Among 15 crystals that contain sulfur, I looked for one with a minimum direct gap of 2.970 eV, within 0.100 eV, calculating the minimum direct gap with PBEsol in CP2K 2026.2 for one candidate at a time. For the structures themselves, I relied on an earlier relaxation with r2SCAN.

Each candidate's mean atomic mass, known in advance, is given below:

| candidate | mean atomic mass (u) |
|---|---|
| CaSO4 (Cmcm) | 22.7 |
| LiAuH2S2 (Pm) | 45.0 |
| AlCuSeS (I2_12_12_1) | 50.4 |
| ZnHgS2 (P3m1) | 82.5 |
| NaCuH2S2 (Pm) | 25.4 |
| Mg3HgS4 (P3m1) | 50.2 |
| Na2SrGeS4 (I-42m) | 41.8 |
| Zn3Te2S (Cmc2_1) | 80.6 |
| Zn3Se2S (Cmc2_1) | 64.4 |
| In4Te5S (Cm) | 112.9 |
| Rb2TiCu2S4 (P4_2/mcm) | 52.7 |
| HgPb3S4 (P3m1) | 118.8 |
| Na2SrPbS4 (I-42m) | 58.6 |
| AlAuSeS (I2_12_12_1) | 83.7 |
| Na2SrSiS4 (I-42m) | 36.2 |

In earlier results for crystals that contain sulfur, the mean atomic masses and minimum direct gaps mostly move in opposite directions, a higher mean atomic mass going with a smaller minimum direct gap. I used this when choosing among the candidates.

I began with Zn3Te2S, whose minimum direct gap came out as 1.294 eV. That is too low, so I took a crystal with a lower mean atomic mass next: AlCuSeS, with a mean atomic mass of 50.4 u. It gave 1.202 eV. Contrary to the rule of thumb, AlCuSeS moved the result away from the target. The mean atomic mass clearly does not decide the matter alone, and the search went on. To bring the value up, the next crystal needed a lower mean atomic mass. I took CaSO4, with 22.7 u, and the result was 6.506 eV. The last two results, taken on a straight line, point to a mean atomic mass of about 41.2 u. With 41.8 u, Na2SrGeS4 comes nearest of the remaining candidates, and its result was 2.460 eV. From a linear estimate through the last two results, a mean atomic mass of about 39.4 u would be needed. The nearest candidate left was Na2SrSiS4, at 36.2 u, giving 2.996 eV. The search can stop here, as this crystal matches the target value, 2.970 eV.